### Effective electron mass of crystals that contain cadmium: search for a set value

We seek, among 11 crystals that contain cadmium, one whose effective electron mass is 0.421 mₑ within 0.020 mₑ, calculating the effective electron mass of one candidate at a time with r2SCAN in VASP 6.6.1. Before these calculations, the structures had been relaxed with PBEsol. The band gap of each candidate is known from earlier calculations:

| candidate | band gap (eV) |
|---|---|
| Mg2ZnCdO4 (P4/mmm) | 0.9 |
| Zn2Ga2CdO6 (R3m) | 0.7 |
| MgCd3O4 (P3m1) | 0.5 |
| Mg3CdI2N2 (Cmm2) | 1.4 |
| Mg2CdC3N6 (C2/m) | 3.4 |
| Mg3CdO4 (P3m1) | 1.7 |
| Mg3CdF8 (Cmmm) | 5.7 |
| Zn2In2CdO6 (R3m) | 0.7 |
| MgAl4CdS8 (F-43m) | 3.0 |
| ZnCdSn2O4 (Pmm2) | 1.4 |
| ZnCdSeS (Pmm2) | 1.5 |

Earlier results for crystals that contain cadmium show that those with a larger band gap mostly have a larger effective electron mass. This guides the choice among the candidates.

Starting with Zn2Ga2CdO6, the effective electron mass comes out as 0.208 mₑ.

The result falls short of the target. Next: Mg3CdO4, whose band gap is larger (1.7 eV). Result: 0.386 mₑ.

Since the last result is too low, the next candidate has a larger band gap: MgAl4CdS8, at 3.0 eV, giving 0.417 mₑ.

The target is 0.421 mₑ, and this crystal meets it. Total: three runs.